Tuning the density of Al5CuAg4 (P-6m2) by pressure

For Al5CuAg4 (P-6m2), we look for the pressure that gives a density of 6.921 g/cm³ within 0.010 g/cm³, using PBEsol calculations in GPAW. Runs are possible only at 0, 1.5, 3 and 4.5 GPa, and the search therefore stays within this set.

We begin with a run at 0 GPa. It gives 6.666 g/cm³. The current value is too low. Since pressure raises the density, the search moves to 1.5 GPa, which gives 6.755 g/cm³. A linear estimate from the last two runs places the target near 4.3 GPa. We run at 4.5 GPa, the closest setting available, and obtain 6.920 g/cm³. This is close enough to the target of 6.921 g/cm³, and the protocol ends after three runs.